Finding the thickness of a film with (10-10) faces that gives AlN (wurtzite) a desired band gap

We want to find the thickness of a film with (10-10) faces at which AlN (wurtzite) has a band gap of 2.83 eV, to within 0.01 eV, using PBE+D3 calculations in SIESTA 5.4.2. These calculations start from structures previously relaxed with PBEsol. Calculations are available only at the following settings: 8.1, 10.8, 13.5 and 16.2 Å.

We begin at 8.1 Å and obtain 2.66 eV.
The opening run was placed at the edge of the range of settings. Its result fell short of the target, which leaves only the settings on one side to explore. Moving to 10.8 Å gives 2.77 eV.
Since the last step helped but fell short, we take a further step to 16.2 Å, which gives 2.86 eV.
The runs at 10.8 Å and 16.2 Å fall on either side of the target. A run at 13.5 Å, between the two, gives 2.83 eV.
Since this agrees with 2.83 eV within the tolerance, the search is complete after four runs.